Shear strain between [110] and [001] as a control parameter for the band gap of BaZrO3 (cubic perovskite)

The question addressed here is at which shear strain between [110] and [001] the band gap of BaZrO3 (cubic perovskite) reaches 2.99 eV, within 0.01 eV. It is answered by PBEsol calculations in FLEUR MaX-R8.1. The crystal structures used here had previously been relaxed with r2SCAN. The set of settings at which runs are possible is limited to 0, +1.5, +3 and +4.5 %.

The first run, at +4.5 %, gives 2.92 eV. The search began at an extreme of the available settings. The value obtained there was too low, which leaves only settings on one side. Of these, +3 % is taken next and gives 2.99 eV. With this result inside the tolerance, the search ends.